Biaxial strain in the (0001) plane and the density of WC (WC type)

Target: a density of 14.86 g/cm³ ± 0.04 g/cm³ for WC (WC type). Setting varied: biaxial strain in the (0001) plane. Method: r2SCAN in the unnamed plane-wave code. Runs are available only at 0, +1, +2 and +3 %.

We begin at +1 % and obtain 15.35 g/cm³.
The last result is too high. Given that stretching a crystal usually lowers its density, the search continues with +2 %. The result there is 15.10 g/cm³.
A straight line through the last two runs reaches the target at about +3.0 %. The nearest available setting, +3 %, gives 14.86 g/cm³.
The search is complete after three runs, since this value is within the tolerance.